# Tuning the volume per atom of Ir (fcc) by pressure

For Ir (fcc), the pressure is varied until the volume per atom is 14.215 Å³ within 0.020 Å³. All runs use MACE-MPA-0 in MACE 0.3.16. The settings open to calculation are 0, 4, 8 and 12 GPa, and no others.

First run at 0 GPa: 14.342 Å³. So far the result is too high, and because pressure lowers the volume per atom, the search moves to 4 GPa: 14.218 Å³. This is within the tolerance. The search is complete after two runs.